### A search among point defects in crystals that contain aluminium for a chosen substitution energy

The question was which of 16 point defects in crystals that contain aluminium has a substitution energy of -1.2 eV, within 0.3 eV. The substitution energy had to be calculated with PBEsol in the unnamed code for one candidate at a time. The table below lists the change in volume per atom of each candidate, as known from earlier calculations.

| candidate | crystal structure | defect | change in volume (%) |
|---|---|---|---|
| TiAl6Mo | C2/m | V-doped, cell of 48 atoms | -0.130 |
| GaAlP2 | R3m | In-doped, cell of 28 atoms | 1.430 |
| AlGaIn2N4 | P2_1 | Zn-doped, cell of 32 atoms | 0.277 |
| AlIn3Sb3N | R3m | C-doped, +1.2% biaxial strain in the (0001) plane, cell of 32 atoms | 0.106 |
| AlN | wurtzite | Sb-doped, cell of 72 atoms | 1.611 |
| AlPt3 | I4/mcm | Au-doped, cell of 32 atoms | 0.522 |
| Ti3AlC | Pm-3m | Pb-doped, cell of 40 atoms | 0.735 |
| AlIn3BiAs3 | Amm2 | Se-doped, cell of 32 atoms | -1.234 |
| MnAlCo2 | Heusler | Fe-doped, cell of 32 atoms | -0.012 |
| TiV3Al2C2 | P3m1 | Cd-doped, cell of 32 atoms | 1.317 |
| NbAlRu2 | Heusler | Si-doped, cell of 32 atoms | -0.530 |
| YAl3In2N6 | P3m1 | O-doped, cell of 48 atoms | -0.348 |
| Ta6AlSiC4 | P-6m2 | N-doped, cell of 48 atoms | -0.119 |
| NbAlO4 | Pbcn | N-doped, cell of 48 atoms | 0.452 |
| Al4SeC2S | I-4 | Sb-doped, cell of 64 atoms | 0.902 |
| AlGaAsN | P3m1 | Be-doped, −1% biaxial strain in the (0001) plane, cell of 36 atoms | -0.627 |

Earlier results for point defects in crystals that contain aluminium show that those with a larger change in volume per atom mostly have a higher substitution energy. I used this to guide the choice of candidates.

The first candidate was Zn-doped AlGaIn2N4, for which the substitution energy came out as 2.3 eV. As the value was too high, I moved to Be-doped AlGaAsN, whose change in volume per atom of -0.627 % is smaller. It gave -0.3 eV. A linear estimate from the last two results gives a change in volume per atom of about -0.940 %. The closest remaining candidate is Se-doped AlIn3BiAs3, with -1.234 %, which gave -1.4 eV. This is the crystal sought. The search took three runs in total.